A search for a target pressure of TiAl (P4/mmm) by adjusting the biaxial strain in the plane normal to [001]

For TiAl (P4/mmm), the biaxial strain in the plane normal to [001] is varied until the pressure reaches 3.8 GPa within 0.2 GPa, with each run calculated by r2SCAN in the unnamed code. The choice is limited to -3, -2.5, -2, -1.5, -1 and -0.5 %, because runs were possible only at these settings.

The search begins at -1 %, and the result there is 1.3 GPa.
Up to this point the value was too low. It is known that stretching a crystal lowers the pressure in it, so the search moved to -2.5 % and obtained 3.5 GPa.
The last step was in the right direction but too short. Continuing to -3 % gives 4.3 GPa.
Settings -3 % and -2.5 % are neighbours, and their results bracket 3.8 GPa. Since neither result falls within the tolerance, no setting was found. The closest result, 3.5 GPa, belongs to -2.5 %. A linear estimate places the target at about -2.69 %.